Here the search runs over crystals, not settings: 12 crystals of space group P4mm, each calculated in turn with r2SCAN in GPAW, until one has a Fermi velocity of 4.33 ×10⁵ m/s within 0.20 ×10⁵ m/s. Before these calculations, the structures had been relaxed with a different method, PBEsol.

The mean atomic mass of every candidate is already known:

```
candidate  mean atomic mass (u)
TiVMnFe                      52
NiPdSi2                      55
TiAlCoRh                     59
NbW2Mo                      139
CoNiSiGe                     55
Ti2CuRu                      65
PtIrSiGe                    122
Ti2AlCu                      47
Ti2CoCu                      55
AlGaNiRu                     64
TiVMnRu                      64
TaNbW2                      160
```

Earlier results show a rule for crystals of space group P4mm: if the mean atomic mass is higher, the Fermi velocity is mostly higher too. The choice follows this rule.

The first candidate is NiPdSi2, with a Fermi velocity of 6.66 ×10⁵ m/s. That is too high, so the next crystal should have a lower mean atomic mass: Ti2AlCu, with 47 u. It gives 2.72 ×10⁵ m/s. Fitting a straight line to the last two points suggests a mean atomic mass of about 50 u. The candidate closest to that is TiVMnFe (52 u): 4.32 ×10⁵ m/s. That is close enough to the target of 4.33 ×10⁵ m/s, so this crystal is the answer.